**Selecting among point defects in crystals that contain silicon by substitution energy**

Here the aim is to find, among 11 point defects in crystals that contain silicon, one with a substitution energy of 2.433 eV, within 0.200 eV. The calculations use PET-OMat-S in UPET and cover one candidate at a time.

Earlier calculations give the change in volume per atom for every candidate. They are listed below.

| candidate | crystal structure | defect | change in volume (%) |
|---|---|---|---|
| Si7Ge8Sn | Cm | P-doped, cell of 32 atoms | −0.92 |
| Si2GeSn | P3m1 | Bi-doped, cell of 36 atoms | 1.97 |
| ZrTiPt2Si2 | Pmn2_1 | Sn-doped, cell of 24 atoms | 2.91 |
| SrAlSi | P-6m2 | Ga-doped, cell of 24 atoms | 1.11 |
| TiSi2 | Fddd | Bi-doped, cell of 36 atoms | 4.58 |
| Si4Ge3C | P-43m | B-doped, cell of 32 atoms | −2.61 |
| TiNiSi2 | P4/mmm | Ta-doped, cell of 32 atoms | 0.76 |
| Si7Ge | R3m | Al-doped, cell of 32 atoms | 0.67 |
| HfSiS | P4/nmm | Pb-doped, −1% biaxial strain in the (001) plane, cell of 24 atoms | 3.61 |
| LaAu2Si2 | I4/mmm | Sb-doped, −1% biaxial strain in the (001) plane, cell of 25 atoms | 2.10 |
| W3Si5Ge | Fmm2 | In-doped, cell of 27 atoms | 2.60 |

For point defects in crystals that contain silicon, a larger change in volume per atom mostly goes with a higher substitution energy. The search uses this as a guide.

Bi-doped Si2GeSn is the first candidate. Its substitution energy is 1.163 eV. Since this is too low, Pb-doped HfSiS is chosen next. Its change in volume per atom, 3.61 %, is larger. It gives 5.056 eV. A straight line through the last two results puts the target at a change in volume per atom of about 2.51 %. Of the candidates left, In-doped W3Si5Ge comes nearest, at 2.60 %. It gives 2.323 eV. This crystal fits. Three runs were made in all.